## Tuning the distance to the site's neighbours of BaTiO3 (Amm2) by share of O replaced by H

Here we look for the share of O replaced by H at which the distance to the site's neighbours of BaTiO3 (Amm2) equals 2.17 Å, within 0.01 Å, based on PBEsol calculations in VASP. Runs are available only at the following settings: 0, 5.56, 8.33 and 16.67 %.

Starting at 5.56 %, the calculation gives 2.11 Å. Since the result lies below the target and one run says nothing about the trend, a second run is made at 8.33 %. It yields 2.12 Å. That moved in the right direction, though not far enough. The next run, at 16.67 %, gives 2.17 Å. The result lies within the tolerance, and the search is finished.